The aim is to find which of 13 crystals that contain sulfur has a minimum direct gap of 2.24 eV, within 0.08 eV. The minimum direct gap is calculated for one candidate at a time, with PBE in CP2K 2026.2. Structural relaxation preceded these calculations and was done with PBEsol.

The following table lists the mean atomic mass, which is known for every candidate.

```
candidate          mean atomic mass (u)
CdS (wurtzite)                     72.2
AgBiS2 (R-3m)                      95.2
ZnSiS3 (Cc)                        37.9
CsRbPt3S4 (Fmm2)                  103.5
Ba3Zr2S7 (I4/mmm)                  68.2
Pb5TeS4 (I4/m)                    129.2
ZrHf3S8 (Amm2)                     73.6
CaZrCu2S4 (Pc)                     48.3
Pb5TeSe2S2 (R-3m)                 138.6
YAgSO (R3m)                        61.2
Mg4Zn4Se3S5 (R3m)                  47.2
Na2S (Pnma)                        26.0
ZrHf3S8 (Pmm2)                     73.6
```

Earlier results for crystals that contain sulfur show that those with a higher mean atomic mass mostly have a smaller minimum direct gap. This guides the choice of candidates.

The first candidate, YAgSO, gives 1.29 eV.

A result that is too low calls for a lower mean atomic mass. The candidate Na2S has 26.0 u. It yields 2.27 eV.

This value is within the tolerance. The search thus ends after two runs with this crystal.